## Adjusting biaxial strain in the (001) plane to set the mean nearest-neighbour distance of SrNbO3 (cubic perovskite)

The aim was a mean nearest-neighbour distance of 2.1881 Å for SrNbO3 (cubic perovskite), with a tolerance of 0.0010 Å, reached by varying the biaxial strain in the (001) plane. All runs were done in GPAW 26.7.0 at the PBE level. Runs were available for -1, -0.5, 0, +0.5 and +1 %, and only for these.

At 0 %, the starting point, the result was 2.1958 Å.

−0.5 % was run next and gave 2.1882 Å. It lay on the side indicated by physics, since stretching a crystal usually moves its atoms apart and the value so far had been too high. Since this met the target within the tolerance, the search was complete after two runs.